### Setting the lattice parameter c of SiC (wurtzite) by varying the share of C replaced by Ge

At which share of C replaced by Ge does the lattice parameter c of SiC (wurtzite) reach 6.18 Å, within 0.07 Å? Calculations with PBEsol in the unnamed plane-wave code answer this. Runs can only be done at 0, 16.7, 50, 83.3 and 100 %. Nothing in between is available.

A first run at 50 % gives a value of 5.69 Å. The value is below the target. To find the direction, a second run is made at 0 %, giving 5.05 Å. The linear estimate from the last two runs puts the target near 88 %. We run at 83.3 %, the closest setting, and obtain 6.20 Å. This lies within the tolerance, and the search ends.